Y2GaInS6 (P-6m2): search over pressure for a target change in volume per atom

Aim of this series: the pressure giving Y2GaInS6 (P-6m2) a change in volume per atom of -3.56 % within 0.20 %, found from runs with PBEsol in GPAW. Settings available for the runs: 1.5, 3, 4.5 and 6 GPa. Nothing in between could be run.

A first calculation at 4.5 GPa gave -5.02 %. Since the value was too low and one run gave no direction, the next run was placed at 3 GPa. Result: -3.49 %.

The result lay within the tolerance, so the search stopped there. Interpolating between runs, exactly -3.56 % would have been reached at about 3.07 GPa.